# Which of the crystals of space group I-4 that contain phosphorus has the band gap we need

Here is the search for a band gap of 1.895 eV, within 0.090 eV, among 10 crystals of space group I-4 that contain phosphorus. The band gap was calculated for one candidate at a time, with SCAN+rVV10 in VASP 6.6.1.

For guidance, the table below gives the known mean atomic mass of each candidate.

| candidate | mean atomic mass (u) |
|---|---|
| Al4InSb4P | 74 |
| SiSnPb2P4 | 86 |
| CuAg2PS4 | 55 |
| Na2CuPS4 | 34 |
| Zn2SiSnP4 | 50 |
| Mg2GeSnP4 | 45 |
| Ga4InSb4P | 91 |
| InB4Sb4P | 68 |
| CuAu2PS4 | 77 |
| Li2CuPS4 | 30 |

Earlier results for crystals of space group I-4 that contain phosphorus show that those with a higher mean atomic mass mostly have a smaller band gap, and I used that to guide the choice.

The first candidate was Li2CuPS4, with a band gap of 2.459 eV. Being above the target, this pointed towards a higher mean atomic mass, so I took Mg2GeSnP4 next, with a mean atomic mass of 45 u, and got 1.832 eV. This crystal fits the target, so no further candidates needed checking.